The uniaxial stress of Ta2WB6 (R-3m) as a function of strain along [11-20] under uniaxial stress

We searched for the strain along [11-20] under uniaxial stress that brought the uniaxial stress of Ta2WB6 (R-3m) to 9.2 GPa, to within 0.9 GPa, using PET-OMat-S calculations in UPET. Only a fixed set of settings was available for the simulations: -2, -1, +1 and +2 %.

The search began at -1 %, which gave -4.5 GPa. With the current value too low, the search drew on a basic fact: more stretching needs more tensile stress. Following it, the next run was made at +2 % and gave 8.6 GPa. That was close enough to 9.2 GPa, and the search ended after two runs.